At which pressure does the band gap of InAgO2 (R-3m) come to 0.45 eV, within 0.01 eV? Calculations with PBEsol in VASP answer this. Runs are available only at the following settings: 0, 5, 10 and 20 GPa.

The search starts at 0 GPa, which gives 0.26 eV. Since the first value, taken at one end of the available settings, was too low, the remaining candidates all lie on a single side. Next comes 10 GPa, and it gives 0.38 eV.

A straight line through the last two runs reaches the target at about 15.8 GPa. The nearest available setting is 20 GPa, which gives 0.45 eV. That is within the tolerance of the target, so the search ends after three runs in total.